The aim is to find the biaxial strain in the (0001) plane at which the density of Ti (hcp) reaches 4.814 g/cm³, within 0.009 g/cm³. Calculations with WC in SIESTA 5.4.2 are used to answer this. Calculations are available only at -1.6, -0.8, 0, +0.8 and +1.6 %, so the question can be answered only for these settings.

Starting at +1.6 %, the calculation returns 4.641 g/cm³. As the result is too low and stretching a crystal usually lowers its density, the search moves to 0 %. That run gives 4.728 g/cm³. According to a linear estimate from the last two runs, the target lies at about -1.58 %. A run at the nearest available setting, -1.6 %, gives 4.816 g/cm³. In total three runs were needed, as this result falls within the tolerance.